Worked example: the pressure at which NbMoTe2Se2 (P-6m2) reaches a given volume per atom

For NbMoTe2Se2 (P-6m2) we seek the pressure that brings its volume per atom to 21.1 Å³, allowing a tolerance of 0.1 Å³. The calculations are run with PBE+D3(BJ) in GPAW 26.7.0. It should be borne in mind that the computations are limited to 0, 1.5, 3 and 4.5 GPa.

At 0 GPa the calculation gives 22.3 Å³.

Our value is too high at this stage. Since pressure lowers the volume per atom, the next setting to try is 3 GPa, and it gives 21.0 Å³.

This meets the target of 21.1 Å³ within the tolerance, and the search ends after two runs.

Interpolated between the runs, the setting for exactly 21.1 Å³ comes out at about 2.77 GPa.